## Finding the biaxial strain in the (11-20) plane at which ZrCo6Ge6 (P6/mmm) reaches a chosen strain normal to the plane

Our question concerns ZrCo6Ge6 (P6/mmm): for which biaxial strain in the (11-20) plane is its strain normal to the plane equal to -0.54 %, within a tolerance of 0.10 %? We answer it by calculation, using VASP with LDA. The calculations can be carried out only at the following settings: -1.6, -0.8, +0.8 and +1.6 %.

The first run, at -0.8 %, gives 0.57 %. The value so far is too high. We know that a crystal that is stretched in a plane usually gets thinner across it, so the next setting to try is +1.6 %. It gives -1.07 %. Assuming a straight line through the two most recent points, we expect the target at about +0.82 %. The run at +0.8 %, the nearest available setting, gives -0.55 %. This lies within the tolerance, and we stop the search at this point.